Looking through crystals that contain sodium for a given minimum direct gap

The task here is to find, among 15 crystals that contain sodium, a crystal whose minimum direct gap is 0.82 eV within 0.20 eV. Each candidate is calculated in turn with HSE06@PBE in GPAW. The atomic positions and cell shapes had already been relaxed with PBEsol before the present calculations. Before the search begins, the mean atomic mass is known for all candidates. The values are listed below.

```
candidate  structure  mean atomic mass (u)
KNaH2O2           Pm                 16.02
Na2ZnSnO4     C222_1                 36.76
NaPt2S3         R-3m                 84.89
NaTaN2          R-3m                 57.99
KNa2Sb       Heusler                 51.71
NaHO          P2_1/m                 13.33
Na2SnPbI6     P4/mmm                113.33
Na3BrCl2       P-3m1                 36.63
NaIO4         I4_1/a                 35.65
NaLaSe2         R-3m                 79.96
NaC         I4_1/acd                 17.50
Na2SnO3         Cmcm                 35.45
NaLiB2Cl8       Amm2                 27.93
KNaAgI3         Pmm2                 91.78
KNa2AgO2        I4mm                 37.49
```

The search is guided by a trend seen in earlier results for crystals that contain sodium, namely that those with a higher mean atomic mass mostly have a smaller minimum direct gap.

The first candidate is NaLiB2Cl8. Its minimum direct gap is 7.14 eV. Too high. Following the rule of thumb, we move to a higher mean atomic mass and calculate Na2SnPbI6 (113.33 u), which gives 0.95 eV. Since the result falls within the tolerance, the search ends with this crystal.